One at a time, 11 films that contain boron are calculated with PBE in GPAW until one gives an ionisation energy of 6.5 eV within 0.1 eV. Previously calculated values of the band gap for all candidates are collected in the table that follows.

\begin{tabular}{lrrr}
\hline
candidate & crystal structure & film & band gap (eV) \\
\hline
B3AsN2(100) & Imm2 & 8.6 Å & 1.53 \\
BAs(110) & zinc blende & 11.9 Å & 0.20 \\
BN(10-10) & wurtzite & 19.9 Å & 3.81 \\
ScBN2(110) & C2/m & 7.8 Å & 1.87 \\
RbBH4(001) & – & 10 Å, H at the surface & 5.60 \\
InBP2(11-20) & P3m1 & 3.7 Å & 0.89 \\
AlB2AsP2(11-20) & P3m1 & 8.7 Å & 0.52 \\
AlB2P3(110) & Cmc2\_1 & 15.5 Å & 1.00 \\
GaBAs2(11-20) & P3m1 & 7.4 Å & 0.94 \\
Ga3B2N5(110) & – & 8 Å, B at the surface & 1.01 \\
B6P(0001) & R-3m & 7.9 Å & 1.26 \\
\hline
\end{tabular}

Earlier results for films that contain boron indicate that those with a larger band gap mostly have a higher ionisation energy, which is used to guide the search.

The calculation for B6P(0001) comes first and returns 5.5 eV. A larger band gap is needed, and BN(10-10) (3.81 eV) is calculated next, returning 6.4 eV. With a result of 6.4 eV, BN(10-10) reaches the target of 6.5 eV in two runs.